# The mean nearest-neighbour distance of GaInP2 (R3m) as the biaxial strain in the (0001) plane is varied

This section finds the biaxial strain in the (0001) plane that gives GaInP2 (R3m) a mean nearest-neighbour distance of 2.450 Å, within 0.002 Å. All runs used PBE as implemented in VASP 6.6.1. Only -2, -1, 0, +1 and +2 % are available as settings for the runs.

Starting at 0 %, we obtain 2.434 Å. It is known that stretching a crystal usually moves its atoms apart. The result so far was too low, so the next setting was +2 %. This gave 2.451 Å. This meets the target within the tolerance. The search required two runs. By interpolation, the value would be exactly 2.450 Å at about +1.88 %.